# Screening films that contain sulfur by minimum direct gap

Question: which of 12 films that contain sulfur has a minimum direct gap of 3.3 eV, within 0.1 eV? The minimum direct gap is calculated with LDA in SIESTA, one candidate at a time.

The mean nearest-neighbour distance of each candidate is known from earlier calculations and listed below.

\begin{tabular}{lrrr}
\hline
candidate & crystal structure & film & mean nearest-neighbour distance (Å) \\
\hline
GaInTeS(100) & Pmn2\_1 & 6.1 Å & 2.523 \\
Li2S(11-20) & P6\_3/mmc & 7.8 Å & 2.296 \\
CdS(110) & zinc blende & 14.4 Å & 2.472 \\
CaPbTeS(11-20) & – & 9 Å, S at the surface & 2.828 \\
CaMgS2(10-10) & R-3m & 6.7 Å & 2.492 \\
Pb2SeS(100) & P4/nmm & 4.3 Å & 2.768 \\
PbS(001) & rock salt & 14.7 Å & 2.834 \\
K2SCl2O5(010) & – & 11 Å, S at the surface & 1.788 \\
MgCdTeS(11-20) & R3m & 8.6 Å & 2.506 \\
CdHgSeS(11-20) & P3m1 & 4.2 Å & 2.476 \\
Hg3TeS2(110) & – & 7 Å, S at the surface & 2.622 \\
Zn2SeS(11-20) & P3m1 & 7.8 Å & 2.308 \\
\hline
\end{tabular}

Earlier results for films that contain sulfur show that those with a larger mean nearest-neighbour distance mostly have a smaller minimum direct gap. This guides the choice.

1. Starting with CaPbTeS(11-20), the calculation gives 1.5 eV.
2. To raise the result, the next crystal has a smaller mean nearest-neighbour distance: Zn2SeS(11-20), 2.308 Å, giving 2.6 eV.
3. The value falls short of the target, so the choice moves to a smaller mean nearest-neighbour distance. Li2S(11-20) (2.296 Å) gives 3.3 eV.

That is the crystal we were looking for, found after three runs.